**Search over biaxial strain in the (0001) plane for a target density in BN (P-6m2)**

The task was to find the biaxial strain in the (0001) plane at which the density of BN (P-6m2) reached 2.24 g/cm³, within 0.01 g/cm³. This was determined with rev-vdW-DF2 calculations in Quantum ESPRESSO. Runs were possible only at -1.6, -0.8, 0, +0.8 and +1.6 %.

The first run, at 0 %, gave 2.31 g/cm³. It was known that stretching a crystal usually lowers its density. As the current value was too high, the search moved to +0.8 %, which gave 2.28 g/cm³. A straight line through the last two runs reached the target at about +1.87 %. The nearest available setting was +1.6 %, which gave 2.24 g/cm³. The result met the target of 2.24 g/cm³ within the tolerance, so no further runs were made.